Selecting one of the crystals that contain oxygen by its shear modulus

The task: find, among 17 crystals that contain oxygen, one with a shear modulus of 41 GPa, to within 2 GPa. Each candidate is calculated separately with SevenNet-0 in SevenNet. Earlier calculations give the formation energy of each candidate:

| candidate | structure | formation energy (eV/atom) |
|---|---|---|
| BaCaPt3O8 | R3m | −1.29 |
| Sc2TiSiO7 | Cm | −3.27 |
| Cs2PNO6 | Pm | −1.57 |
| MgZn4CdO6 | P3m1 | −1.57 |
| LuAl2BiO6 | R3 | −2.71 |
| Na2PNO6 | Pm | −1.49 |
| In2CdSnO6 | P-6m2 | −1.34 |
| ScInCu2O4 | C2/m | −1.79 |
| Sr4GeSnO8 | C2/m | −2.43 |
| HfTiPb2O6 | Amm2 | −2.47 |
| Sr2ScBiO6 | P4/mmm | −2.38 |
| SnPb2O6 | C2/m | −1.04 |
| ScAlCu2O4 | P312 | −2.23 |
| SiCO4 | P2_1 | −1.84 |
| TiNbO4 | P2_1 | −2.64 |
| Ga6BiPO14 | R3m | −1.67 |
| Y2TaNbO8 | C2 | −3.21 |

In crystals that contain oxygen, formation energy and shear modulus mostly move in opposite directions: a higher formation energy goes with a lower shear modulus. Earlier results show this, and we use it here.

The search begins with Cs2PNO6, which gives 4 GPa. The result is below the target. Next: a crystal with a lower formation energy, namely LuAl2BiO6 (−2.71 eV/atom). Result: 85 GPa. A straight line through the last two results reaches the target at a formation energy near −2.09 eV/atom. The closest candidate still left is ScAlCu2O4 (−2.23 eV/atom), which gives 53 GPa. A straight line through the last two results puts the target at a formation energy of about −2.05 eV/atom. Of the remaining candidates, SiCO4 comes nearest (−1.84 eV/atom). It gives 43 GPa. The result is within the tolerance of the target. We have found the crystal.